**Log: minimum direct gap of SiO2 (C222_1) as a function of strain along [010] under uniaxial stress**

Question for this entry: at which strain along [010] under uniaxial stress does the minimum direct gap of SiO2 (C222_1) come to 5.584 eV (within 0.004 eV)? I answer it with PBEsol runs in VASP 6.6.1. For this, I am restricted to runs at 0, +1.5, +3 and +4.5 %.

I started at 0 % and got 5.597 eV. My starting point was already at the end of the range, and the result there was too high. That leaves only one direction to go, so the next run was +3 %, which gave 5.555 eV. The last two runs, joined by a straight line, point to about +0.9 %. The closest I can take is +1.5 %, which gives 5.575 eV. I found no setting that works. Between the adjacent settings 0 % and +1.5 % the result passes through 5.584 eV, but neither run is within tolerance. The nearer one is +1.5 % at 5.575 eV. Drawing a straight line between the two results, I would expect the target at roughly +0.9 %.